This search looks for a crystal among 13 crystals that contain zirconium whose mean nearest-neighbour distance comes to 2.44 Å, to within 0.02 Å. Each is calculated in turn with LDA in VASP.

Mean atomic mass, already available, per candidate:

```
candidate   structure  mean atomic mass (u)
ZrTiNi2Ge2      P-4m2                 66.96
Y2ZrSiO7           Cm                 37.19
ZrTiN2         P4/mmm                 41.78
ZrNi6Si4        P-6m2                 50.52
Ba2ZrPbO6      P4/mmm                 66.91
BaLaZr2O6       Fm-3m                 55.47
ZrNbN2       I4_1/amd                 53.04
Zr2S         P6_3/mmc                 71.50
Zr3TaSi4           Pm                 70.87
ZrHfO4           P2_1                 55.62
ZrNbCN         I4_1md                 52.54
SrCaZr2O6        Imm2                 40.61
ZrTiPb2          Pmma                138.37
```

For crystals that contain zirconium, a higher mean atomic mass has mostly gone with a larger mean nearest-neighbour distance in earlier results. That trend steers the selection.

First candidate: ZrNbN2. Mean nearest-neighbour distance: 2.21 Å. This lies below the target. A crystal with a higher mean atomic mass is tried next: Zr2S, at 71.50 u. The result is 2.60 Å. The last two points, joined by a straight line, reach the target at mean atomic mass ≈ 63.93 u. Next Ba2ZrPbO6 (66.91 u): 2.25 Å. Result too low. Next candidate Zr3TaSi4, mean atomic mass 70.87 u, higher than before. Result 2.54 Å. Result too high. Next candidate ZrTiNi2Ge2, mean atomic mass 66.96 u, lower than before. Result 2.44 Å. Match found after five runs: this is the crystal that was sought.